**Adjusting strain along [0001] under uniaxial stress to reach a target volume per atom in Li2TaNbO6 (R3)**

For Li2TaNbO6 (R3), the strain along [0001] under uniaxial stress is varied until the volume per atom comes to 11.111 Å³ within 0.010 Å³, with each run calculated by MACE-MPA-0 in MACE 0.3.16. At present, the calculations can be carried out at 0, +1.2, +2.4 and +3.6 % only.

Starting at 0 %, the calculation gives 10.975 Å³. The value so far is too low. Because stretching a crystal usually gives it more volume, the next run uses +1.2 %, which gives 11.044 Å³. From the last two runs, a straight line puts the target at about +2.4 %. Closest to that is +2.4 %, with a result of 11.114 Å³. Being within the tolerance, this result concludes the search.

All of the runs mentioned above appear in the following table, in the order they were carried out.

| strain (%) | volume per atom (Å³) |
|---|---|
| 0 | 10.975 |
| 1.2 | 11.044 |
| 2.4 | 11.114 |